### Screening crystals that contain cadmium for a target band gap

Using r2SCAN in GPAW 26.7.0, I calculate the band gap of 13 crystals that contain cadmium one at a time until one reaches 1.612 eV within 0.060 eV.

For each candidate, the formation energy from earlier calculations is:

| candidate | structure | formation energy (eV/atom) |
|---|---|---|
| Cd3Se2S | R3 | -0.773 |
| Cd7Te3Se3S | Cm | -0.528 |
| MgCdHg8Se10 | P3m1 | -0.438 |
| Zn3Cd3Te4Se2 | Pm | -0.615 |
| CdHgSeS | Ima2 | -0.521 |
| Cd3SeO2 | P-3m1 | -0.898 |
| CdSe | rock salt | -0.650 |
| CdMoSiO6 | P312 | -2.110 |
| CdSnO3 | Pnma | -1.638 |
| Zn3CdHg2Se6 | Cm | -0.613 |
| MgZnCdO3 | P1 | -1.852 |
| Cd4Te2SeS | P-42m | -0.649 |
| MgCd7Se2S6 | P3m1 | -0.902 |

Earlier results for crystals that contain cadmium show that those with a higher formation energy mostly have a smaller value of band gap. I use this to choose the next candidate.

The first candidate is MgCdHg8Se10, with a band gap of 0.000 eV. Below the target. A crystal with a lower formation energy comes next, CdSnO3 with -1.638 eV/atom, giving 1.583 eV. With this crystal the search is complete after two runs.